At which strain along [1-100] under uniaxial stress does the volume per atom of MgZn4Se2S3 (R3m) come to 21.33 Å³, within 0.02 Å³? Runs with PET-MAD-S 1.6 in UPET 0.3.1 were made to find out. Only the settings -1.2, 0, +1.2 and +2.4 % were available for the runs.

At 0 %, the first run gave 21.45 Å³.

The result up to this point was too high, and stretching a crystal usually gives it more volume. The search therefore went on with −1.2 %, which gave 21.34 Å³.

The result fell within the tolerance, and no further runs were needed.